# Which biaxial strain in the (0001) plane brings Si3N4 (P6_3/m) to the target minimum direct gap?

We want the biaxial strain in the (0001) plane that brings the minimum direct gap of Si3N4 (P6_3/m) to 4.286 eV, allowing 0.020 eV either way. Calculations with LDA in VASP settle this. The workflow supports runs at -2.4, -1.2, 0, +1.2 and +2.4 % and at no other settings.

At 0 %, the first run gives 4.405 eV. Too high so far. Since one run gives no direction, we add a run at +1.2 % and get 4.498 eV. Drawing a straight line through the last two results puts the target at about -1.5 %. We run at -1.2 %, the closest setting available, and get 4.280 eV. The run at -1.2 % gives 4.280 eV, which meets the target. The search took three runs.

To keep things easy to follow, all runs are collected below in the order they were done.

| strain (%) | minimum direct gap (eV) |
|---|---|
| 0 | 4.405 |
| 1.2 | 4.498 |
| -1.2 | 4.280 |